Calculations with MACE-MPA-0 in MACE are used to locate the biaxial strain in the (001) plane at which KNbSO2 (P4mm) has a mean nearest-neighbour distance of 2.2757 Å, within 0.0020 Å. Calculations are available only at 0, +1.5, +3 and +4.5 %.

The initial run is made at 0 % and gives 2.2313 Å. It is known that stretching a crystal usually moves its atoms apart. Given a result that is too low, the search continued with +1.5 %, which gave 2.2461 Å. A linear estimate from the last two runs places the target near +4.5 %. The closest setting that can be used is +4.5 %, and it yields 2.2762 Å. The search ends at +4.5 % with a value of 2.2762 Å, which lies within the tolerance.